This memo tracks a search over 14 crystals that contain magnesium. Target Young's modulus: 71.12 GPa, within 9.00 GPa. Runs use MACE-MPA-0 in MACE, one crystal at a time.

Formation energy for each candidate, known from earlier calculations:

| candidate | structure | formation energy (eV/atom) |
|---|---|---|
| MgZnPI | Pmm2 | -0.5968 |
| MgRh2O4 | spinel | -1.3959 |
| Ba2MgTeO6 | Fm-3m | -2.4233 |
| Mg12Co5Ni | C222 | 0.0037 |
| Na4MgZnSi2O8 | P1 | -2.4380 |
| RbMg4As2P | P4/mmm | -0.6218 |
| Mg2Al3GaO8 | C2/m | -2.8744 |
| Mg6TeSe3S2 | P3m1 | -1.2287 |
| MgZn3Si4N8 | P1 | -0.9449 |
| Mg4InSb | R-3m | -0.1521 |
| Y2Mg3P4 | P-43m | -0.7062 |
| MgZn3Si4O12 | C2 | -2.5396 |
| MgZnAl4S8 | F-43m | -1.1036 |
| MgSc2ZrO6 | P2_1/c | -3.3778 |

Guide for the choice: among crystals that contain magnesium, a higher formation energy has mostly come with a lower Young's modulus in earlier results.

First candidate: Ba2MgTeO6. Its Young's modulus is 156.57 GPa.

Too high, so we look for a higher formation energy. MgRh2O4 has -1.3959 eV/atom. It gives 98.52 GPa.

A straight line through the last two results puts the target at a formation energy of about -0.9110 eV/atom. Of those left, MgZn3Si4N8 comes nearest (-0.9449 eV/atom). It gives 272.57 GPa.

MgZn3Si4N8 breaks the rule of thumb. Its result is further from the target, so the formation energy alone is not enough. The search continues. A result above the target calls for a crystal with a higher formation energy. The next candidate, Mg12Co5Ni (0.0037 eV/atom), gives 65.91 GPa.

This crystal fits the target 71.12 GPa. The search ends here, after four runs.